### Choosing the biaxial strain in the (100) plane that gives TiBe12 (I4/mmm) its target volume per atom

Task: determine the biaxial strain in the (100) plane for which the volume per atom of TiBe12 (I4/mmm) equals 8.652 Å³ to within 0.020 Å³, using PBE calculations in Quantum ESPRESSO. Restrict the search to 0, +0.75, +1.5 and +2.25 %, since these are the only settings at which runs can be carried out.

At 0 % the result is 8.579 Å³. At present the value is too low. It is known that stretching a crystal usually gives it more volume, so the search moves to +1.5 %. This gives 8.823 Å³. A straight line through the last two runs reaches the target at about +0.45 %. The nearest available setting is +0.75 %, which gives 8.700 Å³. Neither 0 % nor +0.75 % gives a result within the tolerance, although the target of 8.652 Å³ lies between them and no setting exists in between. The closest result is that of +0.75 %, namely 8.700 Å³. A straight line through the two results meets the target at about +0.45 %.

For reference, all of the runs are set out below in the order in which they were made.

```json
[
  {"strain (%)": 0, "volume per atom (Å³)": 8.579},
  {"strain (%)": 1.5, "volume per atom (Å³)": 8.823},
  {"strain (%)": 0.75, "volume per atom (Å³)": 8.700}
]
```